At which pressure does Al2Ga (C2/c) attain a volume per atom of 15.5 Å³, to within 0.1 Å³? This was determined from PBEsol calculations performed with GPAW 26.7.0. Calculations are available only at the following settings: 0, 4, 8, 12 and 16 GPa.

The first run, at 0 GPa, gives 16.7 Å³. It is known that pressure lowers the volume per atom. As the value so far was too high, the search moved to 8 GPa, where the result was 15.3 Å³. The target lies between the results at 0 GPa and 8 GPa, so the next run was made at 4 GPa. It gives 15.9 Å³. Between the neighbouring settings 4 GPa and 8 GPa, the computed values enclose the target of 15.5 Å³, yet both lie outside the tolerance. The best available result is therefore that of 8 GPa, 15.3 Å³. On linear interpolation, the target would be reached at approximately 6.7 GPa.